Among 15 crystals that contain oxygen, we look for one with a mean nearest-neighbour distance of 2.308 Å ± 0.020 Å. Candidates are calculated one by one with CHGNet 0.3.0 in the chgnet package.

For all candidates, the mean atomic mass is already available:

<table>
<tr><th>candidate</th><th>structure</th><th>mean atomic mass (u)</th></tr>
<tr><td>FeSbO3</td><td>R3c</td><td>45.1</td></tr>
<tr><td>BaRuO3</td><td>cubic perovskite</td><td>57.3</td></tr>
<tr><td>TaNbO5</td><td>Pmn2_1</td><td>50.6</td></tr>
<tr><td>HfTiO4</td><td>Pmn2_1</td><td>48.4</td></tr>
<tr><td>ScGaO3</td><td>Cm</td><td>32.5</td></tr>
<tr><td>Sr2MnSnO6</td><td>P-3m1</td><td>44.5</td></tr>
<tr><td>BaCaHf2O6</td><td>P4/mmm</td><td>63.0</td></tr>
<tr><td>CaBi2O4</td><td>R3m</td><td>74.6</td></tr>
<tr><td>NbW2O8</td><td>Cmmm</td><td>53.5</td></tr>
<tr><td>LaBiO3</td><td>R3c</td><td>79.2</td></tr>
<tr><td>TiO2</td><td>P4_2/nmc</td><td>26.6</td></tr>
<tr><td>ScBiO3</td><td>R3m</td><td>60.4</td></tr>
<tr><td>MnSnO3</td><td>R-3</td><td>44.3</td></tr>
<tr><td>Cs3ScV2O8</td><td>P-3m1</td><td>48.1</td></tr>
<tr><td>Hf3TiO8</td><td>P-43m</td><td>59.3</td></tr>
</table>

In earlier results for crystals that contain oxygen, mean atomic masses and mean nearest-neighbour distances mostly rise together. A higher mean atomic mass thus suggests a larger mean nearest-neighbour distance. FeSbO3 is calculated first and gives 2.021 Å. Since the value is too low, the next candidate has a higher mean atomic mass: LaBiO3, with 79.2 u. Result: 2.317 Å. The search is over: this is the crystal sought. Total: two runs.